For Ca2Ni2O5 (P4/mmm), the biaxial strain in the (110) plane is sought at which the mean nearest-neighbour distance comes to 1.9979 Å (within 0.0008 Å). Calculations with PET-OMAD-S in UPET 0.3.1 were used for this. The available settings are limited to 0, +1.2, +2.4 and +3.6 %.

The initial run was done at 0 % and yields 1.9931 Å.

The value so far is too low. Since stretching a crystal usually moves its atoms apart, the next run uses +2.4 %, which gives 2.0034 Å.

A linear estimate from the last two runs puts the target at about +1.1 %. The closest setting available, +1.2 %, was used and gives 1.9981 Å.

The target of 1.9979 Å is thus met within tolerance, and the search stops here.

The table below lists every run mentioned above, in the sequence in which the runs were made.

```
strain (%),mean nearest-neighbour distance (Å)
0,1.9931
2.4,2.0034
1.2,1.9981
```